### Finding the biaxial strain in the (110) plane that gives GaP (zinc blende) a desired volume per atom

For GaP (zinc blende), the biaxial strain in the (110) plane is sought at which its volume per atom comes to 21.03 Å³, within 0.02 Å³, by means of PBE calculations performed with CP2K 2026.2. Calculations are available only at -0.5, 0, +0.5 and +1 %, so the answer can be given only in terms of these settings.

The first setting tried is +1 %, which gives 21.37 Å³.

The value obtained so far is too high, and since stretching a crystal usually gives it more volume, the next run was placed at +0.5 %, which gave 21.20 Å³.

Drawing a straight line through the two most recent runs places the target at roughly 0.00 %, so the next run is made at the nearest available setting, 0 %, and gives 21.04 Å³.

With this value inside the tolerance, the search is complete, having taken three runs in total.